**Screening crystals of space group Amm2 that contain germanium for a target density**

To find which of 9 crystals of space group Amm2 that contain germanium reaches a density of 9.05 g/cm³ within 0.20 g/cm³, candidates are calculated in turn with MACE-MPA-0 in MACE. The table below gives the known mean atomic mass of every candidate.

```
candidate     mean atomic mass (u)
TaWSi2Ge2                    94.37
NiPt5SiGe3                  128.01
Hf2Co3Si3Ge                  76.74
GeSnO3                       47.87
Cu4Hg2GeSnS8                 68.95
TaMoSi2Ge2                   79.72
CdAu2GeTe4                  136.17
Sr5CaGeSnO2                  70.15
BaScSiGe                     70.75
```

Among crystals of space group Amm2 that contain germanium, a higher mean atomic mass has mostly gone together with a higher density in earlier results, and the search uses this as a guide. Starting with BaScSiGe, we obtain 4.32 g/cm³. The result lies below the target, so the next choice is NiPt5SiGe3, with a higher mean atomic mass of 128.01 u. This gives 13.57 g/cm³. A straight line through the last two results puts the target at a mean atomic mass of about 100.03 u. Of the candidates left, TaWSi2Ge2 (94.37 u) comes nearest, and it gave 10.64 g/cm³. A straight line through the last two results puts the target at a mean atomic mass of about 76.11 u. Of the crystals left, Hf2Co3Si3Ge comes nearest (76.74 u), and it gives 9.04 g/cm³. Its result matches the target of 9.05 g/cm³ within the tolerance, so the search stops after four runs with this crystal.